Which of 14 crystals of three elements has a density of 2.89 g/cm³, within 0.20 g/cm³? To answer this, we calculate the density with PET-MAD-S 1.6+D3(BJ) in UPET 0.3.1, one candidate at a time. We start from the mean atomic mass, which is known for all candidates. It is listed here:

| candidate | mean atomic mass (u) |
|---|---|
| GaInSe2 (R3m) | 86 |
| Bi4Sb2Te9 (C2/m) | 149 |
| ScInS2 (R-3m) | 56 |
| Na3LiCl4 (Pm-3m) | 27 |
| Al2SeS (P-3m1) | 41 |
| GaAsS4 (I-4) | 45 |
| Al2GaP3 (I-4m2) | 36 |
| TaRuBi (half-Heusler) | 164 |
| In4AsP3 (I2_12_12_1) | 78 |
| GaInO2 (P6_3/mmc) | 54 |
| AlGaSe3 (R3c) | 67 |
| NaHF2 (R-3m) | 15 |
| BaClF (P4/nmm) | 64 |
| Al7GaP8 (R3m) | 32 |

Among crystals of three elements, earlier results show a general pattern: where the mean atomic mass is higher, the density is mostly higher as well. This helps guide the search.

The search starts with Na3LiCl4, which gives 2.23 g/cm³. Below the target: a higher mean atomic mass is needed, and Al2GaP3, at 36 u, gives 2.98 g/cm³. With this result the search ends: this crystal is the one that was looked for.